### Finding a crystal with a chosen ionisation energy among single layers

The question is which of 12 single layers has an ionisation energy of 5.200 eV, within 0.100 eV. The ionisation energy is calculated with revPBE+D3(BJ) in Quantum ESPRESSO 7.5, one candidate at a time. Before these calculations, the structures had been relaxed with a different method, PBE+D3(BJ).

The band gap of every candidate is available from previous calculations, listed below.

| candidate | band gap (eV) |
|---|---|
| SnO | 3.128 |
| InTe | 1.710 |
| InSe | 1.730 |
| CdCl2 | 4.075 |
| SnSeS | 0.983 |
| MgCl2 | 6.229 |
| GaS | 2.598 |
| Sb2Te3 | 0.788 |
| GaSe | 2.125 |
| TeO2 | 2.612 |
| Bi2Te2Se | 0.960 |
| Sb2Se3 | 0.636 |

For single layers, previous results suggest that the band gap and the ionisation energy tend to rise together. So a candidate with a larger band gap is likely to have a higher ionisation energy as well. For Sb2Te3, the first one tried, the ionisation energy is 4.789 eV. Too low. A larger band gap should help, so InTe is next, with a band gap of 1.710 eV, and it gives 5.374 eV. We are above the target, so I chose SnSeS, which has a smaller band gap (0.983 eV). The calculation gives 6.044 eV. Contrary to the rule of thumb, SnSeS ends up further from the target, so other things besides the band gap matter. We are above the target, so I chose Bi2Te2Se, which has a smaller band gap (0.960 eV). The calculation gives 5.269 eV. So this crystal is the one, found after four runs.